Calculations with PBEsol in VASP are used to determine the strain along [010] under uniaxial stress at which GaIn3N4 (Pm) attains a volume per atom of 14.44 Å³, to within 0.01 Å³. It should be kept in mind that the available settings are restricted to -0.8, 0, +0.8 and +1.6 %, and no calculation can be performed between or beyond them.

At 0 %, the starting point, the result is 14.39 Å³.

It is known that stretching a crystal usually gives it more volume. With the current value too low, this fixes the side on which the search must continue, and the run with +0.8 % returned 14.44 Å³.

That meets the target. The setting sought is +0.8 %, with a result of 14.44 Å³, found in two runs.